The question taken up next concerns Cu3AuSn4 (P2/m): which pressure gives it a lattice parameter c of 7.301 Å, to within 0.008 Å? It is settled by calculations with PBE in VASP 6.6.1. Calculations are available at 0, 1.5, 3 and 4.5 GPa and at no other settings.

We begin at 3 GPa, where the calculation yields 7.279 Å.

With the current result too low, the next step follows from the fact that pressure usually shortens the lattice parameters. That step is 0 GPa, and its value is 7.348 Å.

Fitting a straight line to the last two runs gives an estimate of about 2.0 GPa for the target. With 1.5 GPa as the nearest available setting, the result is 7.317 Å.

Both 1.5 GPa and 3 GPa, adjacent in the list of settings, give results on opposite sides of the target of 7.301 Å, and neither is close enough. The nearer is 1.5 GPa, with 7.317 Å. Interpolating linearly between them gives about 2.1 GPa.